### Finding the thickness of a film with (11-20) faces that sets the surface energy of Al2PN (P3m1)

The target is a surface energy of 0.241 J/m² for Al2PN (P3m1), within 0.030 J/m². The setting to vary is the thickness of a film with (11-20) faces. Each run uses r2SCAN in the unnamed code. Runs are possible only at 5.2, 7, 8.7 and 10.5 Å.

We begin at 8.7 Å and get 0.373 J/m². The result is too high. To find which way to go, the next run is at 5.2 Å. It gives 0.787 J/m². The last step made things worse. So the next setting is 10.5 Å, on the opposite side. There we get 0.259 J/m². The value lies within the tolerance, so we stop.

The table gives every run from above, in the order of calculation.

\begin{tabular}{lr}
\hline
thickness (Å) & surface energy (J/m²) \\
\hline
8.7 & 0.373 \\
5.2 & 0.787 \\
10.5 & 0.259 \\
\hline
\end{tabular}